With SevenNet-0 in SevenNet, 10 crystals that contain tin are calculated one at a time until a transverse speed of sound within 0.060 km/s of 2.363 km/s is found.

Known mean atomic mass of the candidates:

\begin{tabular}{lr}
\hline
candidate & mean atomic mass (u) \\
\hline
Si3Ge3SnC (Cm) & 54 \\
TaSn2BiO6 (R-3) & 72 \\
NiAuPd4Sn2 (Pmmm) & 115 \\
SrLa2SnO6 (P2\_1/c) & 58 \\
SnPb3S4 (P4/mmm) & 109 \\
Mg2GeSnO6 (R3) & 34 \\
TiSnPb2O6 (Pmm2) & 68 \\
NiAg2Sn (Pm) & 98 \\
TiSnPb2O6 (Fm-3m) & 68 \\
Ba2NbSnO6 (Fm-3m) & 58 \\
\hline
\end{tabular}

Earlier results for crystals that contain tin show that those with a higher mean atomic mass mostly have a lower transverse speed of sound. This guides the choice of candidates.

The first candidate is NiAuPd4Sn2, and its transverse speed of sound comes out at 1.581 km/s. Since the value lies below the target, NiAg2Sn is chosen for its lower mean atomic mass of 98 u. Its result is 1.045 km/s. NiAg2Sn does not follow the working rule: its result lies further from the target. The mean atomic mass cannot be the whole story, so the search proceeds. Since the value lies below the target, Si3Ge3SnC is chosen for its lower mean atomic mass of 54 u. Its result is 2.398 km/s. This crystal is therefore the one sought, and no further candidates are examined.